Search for a shear modulus target among crystals of space group P-43m

Among 9 crystals of space group P-43m, a crystal is sought whose shear modulus is 28.74 GPa ± 0.90 GPa. Candidates are calculated one by one with PET-OMAD-S in UPET 0.3.1.

For each candidate, the mean nearest-neighbour distance is available from earlier calculations. The values are these:

| candidate | mean nearest-neighbour distance (Å) |
|---|---|
| LuPtBi | 2.8481 |
| Mg4Ag4BiSb3 | 2.8045 |
| Cd4SeS3 | 2.5405 |
| Zn4S3O | 2.1365 |
| Mg3Cu3Bi4 | 2.7471 |
| Mg4TeSe3 | 2.6079 |
| Na2Mg3Te4 | 2.8741 |
| Zn4TeS3 | 2.3778 |
| In4Sb3As | 2.7272 |

Among crystals of space group P-43m, a larger mean nearest-neighbour distance has in earlier results mostly gone with a lower shear modulus. The choice of candidates follows this rule.

The first candidate is Mg4Ag4BiSb3, with a shear modulus of 15.22 GPa. The value is below the target, which calls for a smaller mean nearest-neighbour distance. Cd4SeS3, at 2.5405 Å, gives 15.52 GPa. Since the value lies below the target, Zn4S3O is chosen for its smaller mean nearest-neighbour distance of 2.1365 Å. It yields 34.25 GPa. Since the value lies above the target, Zn4TeS3 is chosen for its larger mean nearest-neighbour distance of 2.3778 Å. It yields 29.06 GPa. This is the crystal sought. The search is complete after four runs.